The question here is which of 11 crystals that contain niobium has a bulk modulus of 192.0 GPa, within 8.0 GPa, where the bulk modulus is calculated with PET-OMat-S in UPET one candidate at a time. For each candidate, the mean nearest-neighbour distance is known from earlier work, and the table below summarises it.

```
candidate  structure  mean nearest-neighbour distance (Å)
NbAl10Mo         R-3                                2.737
NbGe3          Pm-3n                                2.659
HfNbC2        P4/mmm                                2.282
TaNb3B4        Pm-3m                                2.309
HfNb3N4         C2/c                                2.221
TiNbCo4         R-3m                                2.475
ScNbO4        P2_1/c                                2.020
TaNbSi4         F222                                2.566
TaNb3C4         Cmmm                                2.240
TaNb5N6         Pmm2                                2.237
Ta2NbCN2        P3m1                                2.231
```

To pick candidates, we rely on what earlier results for crystals that contain niobium show: those with a larger mean nearest-neighbour distance mostly have a lower bulk modulus.

The search begins with TaNbSi4, at 176.7 GPa. Below target. A candidate with a smaller mean nearest-neighbour distance is taken: TiNbCo4, mean nearest-neighbour distance = 2.475 Å, giving 193.8 GPa. This crystal meets the tolerance, and the search closes after two runs.